This record covers a search among 13 crystals that contain zinc for a band gap of 1.61 eV within 0.10 eV. The band gap of each candidate was calculated individually, using RPBE in GPAW. The geometries used were taken from prior relaxations with PBEsol. Known values of the mean atomic mass for the candidates are tabulated below.

```
candidate           mean atomic mass (u)
CdZnS2 (Pm)                           60
ZnCo5O8 (F-43m)                       35
MgZnGe2O6 (R3)                        33
Na6ZnSn2 (C2/m)                       49
ZnFe2Co3O8 (Imm2)                     34
ZnSn5BiAsP2 (Amm2)                   100
MgZnO2 (Pmm2)                         30
MgZn4O5 (I-4)                         37
ZnCd2Pt (P4/mmm)                     121
Lu2ZnS4 (spinel)                      78
MgZnSiGeO6 (R3)                       29
ZnCdSi2S6 (R3)                        43
Mg5ZnBiAsP2 (Amm2)                    53
```

Previous results for crystals that contain zinc had shown that a higher mean atomic mass was mostly accompanied by a smaller band gap, and the next pick was based on this. MgZnO2 was calculated first. Its band gap came out at 2.22 eV. Too high. The next candidate, ZnCdSi2S6, had a higher mean atomic mass (43 u) and gave 1.61 eV. The result met the target of 1.61 eV within the tolerance, so this was the crystal being sought.